## Search over strain along [100] under uniaxial stress for a target density in AlGa2N3 (Immm)

The question for this part of the work was at what strain along [100] under uniaxial stress the density of AlGa2N3 (Immm) comes to 6.41 g/cm³, within 0.01 g/cm³. We answered it with PBEsol calculations in VASP. The calculations could only be carried out at -3, -2, -1 and 0 %, so the answer has to be read from these settings.

The first run, at −2 %, gave 6.45 g/cm³. Since stretching a crystal usually lowers its density, and the value found so far was too high, the search shifted to −1 %, where the result was 6.41 g/cm³. The result matches the target of 6.41 g/cm³ within the tolerance, and with two runs made the search was finished.